**Choosing one of the crystals of space group P3m1 that contain tellurium by its heat capacity at 300 K**

Among 16 crystals of space group P3m1 that contain tellurium, I searched for the one whose heat capacity at 300 K is 24.3 J/(K·mol of atoms), with a tolerance of 0.1 J/(K·mol of atoms). I calculated the heat capacity at 300 K for each candidate in turn using PET-OMAD-S in UPET 0.3.1.

The table below lists the mean atomic mass of each candidate, which was already known.

| candidate | mean atomic mass (u) |
|---|---|
| MgCd2Te3 | 105 |
| MgZnTe2 | 86 |
| Zn2TeS | 73 |
| MgCd2TeS2 | 73 |
| MgZn2Te3 | 90 |
| MgCd2Te2Se | 97 |
| ZnCdTe2 | 108 |
| ZnCd2Te2Se | 104 |
| Zn2CdTeS2 | 72 |
| HgCdTe2 | 142 |
| Mg2TeS | 52 |
| ZnBeCdTe3 | 95 |
| MgZn2TeSe2 | 73 |
| MgCdTe2 | 98 |
| Zn2CdTeSe2 | 88 |
| MgZnBeTe3 | 80 |

My choice was guided by a trend in earlier results for crystals of space group P3m1 that contain tellurium: those with a higher mean atomic mass mostly also have a higher heat capacity at 300 K.

I began the search with MgZnTe2 and obtained 23.8 J/(K·mol of atoms).

Because the result was too low, I looked for a higher mean atomic mass and chose ZnCdTe2 at 108 u. I got 24.3 J/(K·mol of atoms).

That meets the target of 24.3 J/(K·mol of atoms) within the tolerance, so this is the crystal I wanted, found after two runs.